Among 11 crystals of space group P3m1 that contain sulfur, we look for an effective hole mass of 0.42 mₑ within 0.01 mₑ, computing each candidate with r2SCAN+D3(BJ) in VASP. The crystal structures stem from an earlier relaxation with PBE+D3(BJ).

Earlier calculations give the minimum direct gap for every candidate, as the following table shows.

```
candidate,minimum direct gap (eV)
GaInS2,1.376
GaIn3Se3S,0.873
Al3Ga5Se6S2,1.489
Ga3InSe3S,1.234
GaIn3Se2S2,0.855
Ga4Tl4Se5S3,0.366
Al2Ga5InS8,1.837
Al4Te2SeS,1.828
ZnPbSeS,0.511
Ga3InSeS3,1.563
Ga4In4Se5S3,1.016
```

The choice follows a trend seen in earlier results for crystals of space group P3m1 that contain sulfur. Those with a larger minimum direct gap mostly also have a larger effective hole mass.

The first candidate is Ga4Tl4Se5S3, and its effective hole mass comes out as 0.34 mₑ. The result lies below the target. We move to a larger minimum direct gap and choose GaIn3Se2S2 (0.855 eV), which yields 0.30 mₑ. Against the rule of thumb, GaIn3Se2S2 takes us further from the target, so the minimum direct gap alone does not decide. The search goes on. Since the result is too low, we go to a larger minimum direct gap: GaInS2, at 1.376 eV, gives 0.36 mₑ. To raise the result, we pick Ga3InSeS3, whose minimum direct gap is larger at 1.563 eV. The calculation gives 0.38 mₑ. This is too low, so we take a crystal with a larger minimum direct gap next: Al4Te2SeS, whose minimum direct gap is 1.828 eV. It gives 0.41 mₑ. The value meets the target of 0.42 mₑ within the tolerance, so this crystal is the one we want.